A crystal with the chosen change in volume per atom among point defects in crystals that contain sulfur

Among 11 point defects in crystals that contain sulfur, which one reaches a change in volume per atom of 3.393 %, to within 0.200 %? Candidates are calculated one by one with r2SCAN+D3(BJ) in the unnamed plane-wave code. Earlier calculations provide the distance to the site's neighbours for all candidates, listed here.

\begin{tabular}{lrrr}
\hline
candidate & crystal structure & defect & mean distance to neighbours (Å) \\
\hline
Sc2S3 & Fddd & Br-doped, cell of 40 atoms & 2.789 \\
Mo3TeSeS4 & Cm & Br-doped, cell of 45 atoms & 2.591 \\
WSeS & P-6m2 & As-doped, cell of 24 atoms & 2.531 \\
ZnGa2S4 & P-42m & Ag-doped, cell of 28 atoms & 2.461 \\
HfS2 & CdI2 type & N-doped, cell of 27 atoms & 2.041 \\
MoSeS & P6\_3mc & Nb-doped, cell of 24 atoms & 2.496 \\
Sn2SeS3 & R-3m & Br-doped, cell of 24 atoms & 2.871 \\
La3SO3 & R-3 & Sb-doped, cell of 28 atoms & 3.160 \\
InS & Pnnm & Sn-doped, cell of 32 atoms & 2.678 \\
CdSbS2Br & C2/m & Bi-doped, cell of 30 atoms & 2.834 \\
NbMo3S8 & P-6m2 & 12.5\% P & 2.400 \\
\hline
\end{tabular}

For point defects in crystals that contain sulfur, earlier results suggest that a larger distance to the site's neighbours mostly goes with a larger change in volume per atom, and the choice of candidates follows this. I start with Br-doped Mo3TeSeS4, which gives 1.097 %. The result is below the target. I turn to a crystal with a larger distance to the site's neighbours, Br-doped Sn2SeS3 (2.871 Å), which gives 0.430 %. The result for Br-doped Sn2SeS3 moved away from the target, against the rule of thumb, so distance to the site's neighbours is not all that matters. The search continues. Since the value is too low, a larger distance to the site's neighbours is needed. Sb-doped La3SO3 has 3.160 Å and gives 3.432 %. That matches the target of 3.393 %, and the search stops after three runs.